# Tuning the density of Ag (hcp) by biaxial strain in the (0001) plane

Target: a density of 10.312 g/cm³ for Ag (hcp), within 0.020 g/cm³. Setting: biaxial strain in the (0001) plane. Method: PBE in GPAW. Calculations are available only at -3.6, -2.4, -1.2 and 0 %.

Run one uses 0 % and gives 10.031 g/cm³. So far the value is too low. The next setting is -1.2 %, chosen because stretching a crystal usually lowers its density. It gives 10.173 g/cm³. A straight line through the last two runs reaches the target at about -2.4 %. The nearest available setting is -2.4 %. It gives 10.325 g/cm³. The tolerance is met, and the search ends here.